# Sc2Ge2O7 (Fd-3m): which biaxial strain in the (111) plane gave the band gap we were after

What we set out to find was the biaxial strain in the (111) plane that brought the band gap of Sc2Ge2O7 (Fd-3m) to 3.736 eV within 0.005 eV, using PBEsol calculations in Quantum ESPRESSO 7.5. Only the settings -1.6, -0.8, +0.8 and +1.6 % are admissible for the calculations.

At -0.8 %, the starting point, the calculation gave 3.799 eV. That was too high, and from one run we could not tell which way to move, so we ran a second one at -1.6 %. It gave 3.801 eV. Since the last step made things worse, we switched to the other side with a run at +0.8 % and got 3.733 eV. That was within the tolerance, so we stopped there. Interpolated between the runs, the exact value of 3.736 eV sat at about +0.727 %.